For MgO (rock salt), I searched for the thickness of a film with (110) faces that gives an electron affinity of 2.754 eV within 0.010 eV, using PBE in GPAW 26.7.0. Only 6, 9, 12 and 15 Å can be run, and nothing in between.

At 15 Å the result is 2.518 eV.

Too low at the extreme setting means the remaining settings are all on one side. The next run uses 9 Å and returns 2.623 eV.

The change was in the right direction but too small. A run at 6 Å gives 2.754 eV.

The target was 2.754 eV, and this result is within the tolerance, which ends the search.